Finding a crystal with a chosen longitudinal speed of sound among crystals of space group P-6m2 that contain vanadium

This section describes a search over 8 crystals of space group P-6m2 that contain vanadium. The target is a longitudinal speed of sound of 4.4 km/s, with a tolerance of 0.1 km/s, and each longitudinal speed of sound is computed with SevenNet-0 in SevenNet, one candidate at a time. For every candidate we already know the mean atomic mass, as listed below.

```
candidate  mean atomic mass (u)
Ti2V                       48.9
Hf2V                      136.0
VMo2N3                     47.5
VCr2N3                     32.8
VWC2                       64.7
Zr2V                       77.8
TiV2CN2                    31.6
VW2N3                      76.8
```

In crystals of space group P-6m2 that contain vanadium, as earlier results show, the longitudinal speed of sound mostly decreases as the mean atomic mass becomes higher. This served as our guide in the search.

First we calculate VWC2 and obtain 6.6 km/s. The result is above the target. We therefore pick Zr2V, whose mean atomic mass is higher at 77.8 u, and obtain 4.4 km/s. That matches the target of 4.4 km/s, and the search stops after two runs.